Which of 14 crystals of space group R-3m has an elastic constant C33 of 219.11 GPa, within 10.00 GPa? To answer this, the elastic constant C33 is computed for each candidate in turn, with MACE-MPA-0 in MACE 0.3.16.

The mean nearest-neighbour distance of each candidate, known from earlier calculations, is listed in the following table.

| candidate | mean nearest-neighbour distance (Å) |
|---|---|
| ZrTaSi2 | 2.595 |
| Si5PbN8 | 1.875 |
| Mn2GaCdNi4 | 2.488 |
| TiTaAl3Co3 | 2.647 |
| Ti2Co3Ag | 2.548 |
| TaNbSi2 | 2.543 |
| IrRuSi4 | 2.455 |
| CsCrS2 | 2.694 |
| ZnPb6S7 | 2.921 |
| NaSbS2 | 2.830 |
| Ti2FePt3 | 2.633 |
| GaInN2 | 2.211 |
| CaZnO2 | 2.265 |
| TiV2C2 | 2.046 |

Previous results for crystals of space group R-3m show mean nearest-neighbour distance and elastic constant C33 varying in opposite directions in most cases, those with a larger mean nearest-neighbour distance having a lower elastic constant C33. This was used to direct the search.

Starting with ZrTaSi2, the calculated value is 194.54 GPa. The value falls short of the target. The next candidate therefore has a smaller mean nearest-neighbour distance: TaNbSi2, at 2.543 Å, which gives 178.62 GPa. The calculation for TaNbSi2 moved the result away from the target, in contradiction to the rule of thumb. The mean nearest-neighbour distance alone does not decide the outcome, and further candidates are calculated. Since the result is too low, IrRuSi4 is chosen next for its smaller mean nearest-neighbour distance of 2.455 Å. Its calculated value is 214.43 GPa. This crystal is therefore the one sought.